Using VASP at the HSE06 level, we looked for a crystal among 12 crystals of space group Pmm2 whose minimum direct gap is 2.896 eV, within 0.200 eV, one calculation at a time. Relaxation of the structures had been done with r2SCAN ahead of these runs. For all candidates the mean atomic mass is already available:

| candidate | mean atomic mass (u) |
|---|---|
| Al6Sb5P | 67 |
| Zr3TiO8 | 37 |
| Sr2ZrTiO6 | 41 |
| In6Sb5P | 111 |
| CdHgTeS | 118 |
| Ba3ZrTi2O9 | 50 |
| YSc3Al2N6 | 30 |
| Ga6Sb5P | 88 |
| Zn3CdO4 | 47 |
| ZrHfGe2O6 | 51 |
| TiSnPb2O6 | 68 |
| Mg8Te7Se | 73 |

For crystals of space group Pmm2, earlier results show that a higher mean atomic mass mostly goes with a smaller minimum direct gap. The choice of candidate follows this.

1. Starting with CdHgTeS, we obtain 0.570 eV.
2. Below the target, hence a lower mean atomic mass: Mg8Te7Se, with 73 u, gives 3.004 eV.

This meets the target of 2.896 eV, so it is the crystal in question.